Progress on adjusting biaxial strain in the (100) plane to bring the maximum zone-centre phonon frequency without LO shift of CaC2 (I4/mmm) to a target value

We want to find the biaxial strain in the (100) plane at which the maximum zone-centre phonon frequency without LO shift of CaC2 (I4/mmm) comes to 1843 cm⁻¹, to within 1 cm⁻¹, using PBEsol calculations in VASP. The available settings are 0, +0.8, +1.6 and +2.4 %, and any answer must come from this list.

At 0 %, the starting point, the result is 1862 cm⁻¹. The first run already used the setting at the end of the range, and its value came out too high. Only settings on one side remain, so the next run used +0.8 %, which gave 1855 cm⁻¹. The last two runs define a straight line that crosses the target at about +2.17 %. At +2.4 %, the closest setting we can use, the result is 1843 cm⁻¹. The value is within the tolerance, and we stopped the search at this point, after three runs in total.